## Finding the biaxial strain in the (110) plane that gives W3MoO12 (P4/mmm) a chosen in-plane stress

I wanted to know at which biaxial strain in the (110) plane the in-plane stress of W3MoO12 (P4/mmm) reaches 4.06 GPa, within 0.90 GPa. I answered this with calculations using LDA in VASP. My runs can be set up at -2, -1, +1 and +2 % and nowhere else.

At -1 %, the first run gives -4.76 GPa.
The current value is too low. From physics, more stretching needs more tensile stress. The next setting is therefore +1 %, and there the value is 4.39 GPa.
The result meets the target of 4.06 GPa within the tolerance, so the search ends after two runs.